Among 12 films that contain phosphorus, one with an ionisation energy of 6.30 eV, within 0.06 eV, was searched for by calculating candidates one by one with HSE06 in the unnamed plane-wave code. Prior to these calculations, all structures were relaxed with PBEsol. The band gap of each candidate, known from earlier calculations, is listed in the following table.

```
candidate,crystal structure,film,band gap (eV)
MgZnBeP2(11-20),–,"8 Å, Be at the surface",1.92
ZnBeGeSnP4(100),I-4,13.5 Å,0.50
MgZnCdP2(11-20),–,"8 Å, Cd at the surface",1.01
B2PN(11-20),P3m1,10.1 Å,1.25
In6PN5(10-10),P31m,16.4 Å,1.01
AlP(110),zinc blende,7.7 Å,2.10
GaP(110),zinc blende,9.6 Å,1.57
AlGa4As3P2(100),I-4m2,7.9 Å,1.74
Ga3InSb2AsP(010),Cm,10.5 Å,1.24
Ga5AsP4(11-20),R3m,7.8 Å,1.80
In5As3P2(110),–,"11 Å, P at the surface",1.31
Ba2CuP2S2O6(001),–,"13 Å, S at the surface",1.35
```

For films that contain phosphorus, earlier results indicate that the ionisation energy is mostly higher where the band gap is larger. This served as a guide in the search.

1. We began with GaP(110), whose ionisation energy comes out as 5.79 eV.
2. Next, MgZnBeP2(11-20) was chosen for its larger band gap of 1.92 eV, since the previous value was too low. It yields 5.36 eV.
3. For MgZnBeP2(11-20), the value departs from the target despite the rule of thumb, showing that the band gap is not all that matters. We proceeded with the search. Being too low, the value calls for a larger band gap. For AlP(110), with 2.10 eV, the result is 6.32 eV.

Accordingly, this is the crystal being sought, found after three runs.